This search looks for the biaxial strain in the (001) plane at which the mean nearest-neighbour distance of TiVW2N2 (C222_1) hits 2.049 Å to within 0.002 Å, using r2SCAN as implemented in VASP 6.6.1. Runs are possible only at -3, -2, -1 and 0 %.

We start at 0 % and get 2.075 Å. Our last value was too high, and since stretching a crystal usually moves its atoms apart, we know where to look next. The run at -2 % gives 2.049 Å. That is within the tolerance, so the search ends here.